### Screening crystals that contain zirconium for a target effective hole mass

The search covers 12 crystals that contain zirconium and looks for an effective hole mass of 0.736 mₑ within 0.050 mₑ. Each candidate is calculated in turn with LDA in VASP. The band gap of every candidate is known from earlier calculations and is listed below.

```
candidate     structure  band gap (eV)
Zr3HfTe2S2O4         P1            1.4
ZrSiC2              R3m            0.9
Zr3Si3N8             R3            2.4
Zr2HfTiO8            P1            2.8
ZrTiSn2O6          P4mm            0.8
ZrHf2Ge3O9       P4/mmm            1.4
ZrHf3O8            C2/m            3.7
ZrHf3Te2S2O4         P1            1.6
MgZrAlIr          F-43m            1.0
ZrSiC2               Cm            0.3
BaSrZr2O6          Amm2            3.2
ZrGeO4             Cmmm            1.4
```

Within crystals that contain zirconium, candidates with a larger band gap have mostly shown a larger effective hole mass in earlier results, which directs the selection.

Starting with ZrGeO4, the result is 1.646 mₑ.

This is too high, so the next candidate has a smaller band gap: ZrSiC2 (Cm), with 0.3 eV. It gives 0.767 mₑ.

This crystal is the match, found after two runs.